Our question is simple to state: what number of layers brings the minimum direct gap of ZnH2O2 (P-3m1) to 2.743 eV, to within 0.004 eV? Calculations with PBEsol+D3(BJ)+U in VASP will tell us. Before these calculations, the crystal structures had been relaxed with a different method, r2SCAN+D3(BJ). Runs are available at 1, 2, 3 and 4 layers and at no other settings.

A first calculation at 3 layers yields 2.815 eV.

We are above the target, so we need a second point to see the trend. At 1 layer we get 2.741 eV.

That is within the tolerance, and no further runs are needed.